PET-OMat-S calculations in UPET, one candidate at a time, seek a volume per atom of 17.62 Å³ (within 0.40 Å³) among 10 crystals that contain palladium.

The candidates, with their known mean atomic mass:

```
candidate,mean atomic mass (u)
CoPdSi (Amm2),64.5
LiPd2Sn (Heusler),84.6
Fe9Pd2Pt (Cmmm),75.9
Ti4PdPt3Ge4 (P-43m),97.8
Ta2PdO6 (P4_2/mnm),62.7
LiGaPdF6 (P-31c),33.0
Fe3Pd (Cmmm),68.5
Fe3CoPd3 (Cm),78.0
Ba2Pd4Ge3P (P4mm),94.9
LuPdSb (half-Heusler),134.4
```

For crystals that contain palladium, earlier results link a higher mean atomic mass mostly to a larger volume per atom. The search uses this to choose candidates. For Fe3CoPd3, the first candidate, the volume per atom is 13.44 Å³. This is too low, so a crystal with a higher mean atomic mass comes next: Ti4PdPt3Ge4, with 97.8 u. It gives 17.84 Å³. This crystal meets the target 17.62 Å³ within the tolerance and ends the search after two runs.